The question here is at which biaxial strain in the (11-20) plane the density of GaN (wurtzite) reaches 6.323 g/cm³, within 0.010 g/cm³. Calculations with LDA in SIESTA 5.4.2 are used to answer it. Calculations are available only at the following settings: -3.6, -2.4, -1.2 and 0 %.

Starting at 0 %, the result is 6.222 g/cm³.

With the result too low, we can rely on a simple physical fact: stretching a crystal usually lowers its density. The setting that this suggests next is -1.2 %, and it gives 6.321 g/cm³. At -1.2 % we obtain 6.321 g/cm³, which meets the target. The search needed two runs.